**Which of the crystals that contain oxygen has the wanted shear modulus**

The target is a shear modulus of 57.6 GPa, with a tolerance of 2.0 GPa, among 10 crystals that contain oxygen. Each candidate is calculated separately with SevenNet-0 in SevenNet. Earlier calculations give the formation energy for every candidate, listed below.

| candidate | structure | formation energy (eV/atom) |
|---|---|---|
| La2TiPbO6 | R-3 | -2.8458 |
| MgGeO2 | R-3m | -1.5729 |
| Sc2Zr2O7 | Fd-3m | -3.2191 |
| Li2Ag2SO | Immm | -0.8247 |
| Ba3Zr2HfO9 | P4/mmm | -3.3196 |
| Ba2TaSnO6 | Fm-3m | -2.5982 |
| LiHg5O3F5 | R3m | -1.0985 |
| LaSc2TiO6 | P-3m1 | -3.2082 |
| Mg2Zn2CdO5 | Imm2 | -1.8439 |
| K2In2TeSO2 | Pmm2 | -1.0679 |

Earlier results for crystals that contain oxygen show that those with a higher formation energy mostly have a lower shear modulus. That guides the choice of the next candidate. First up is K2In2TeSO2. Its shear modulus comes out at 5.8 GPa. Since the value falls short, a candidate with a lower formation energy comes next. That is La2TiPbO6 (-2.8458 eV/atom), which gives 36.2 GPa. That is too low, so the next pick has a lower formation energy: Ba3Zr2HfO9, with -3.3196 eV/atom. It gives 90.7 GPa. Drawing a straight line through the last two results gives a formation energy of roughly -3.0318 eV/atom. The closest remaining match is LaSc2TiO6 at -3.2082 eV/atom, with a result of 37.1 GPa. The last result lies below the target. Going to a lower formation energy, the choice is Sc2Zr2O7 with -3.2191 eV/atom, giving 68.7 GPa. The closest we got was 68.7 GPa for Sc2Zr2O7. Based on the computed values and the rule the search followed, the formation energy we are looking for should lie between -3.2191 eV/atom and -3.2082 eV/atom. There is no untried candidate in that range, so the search stops here.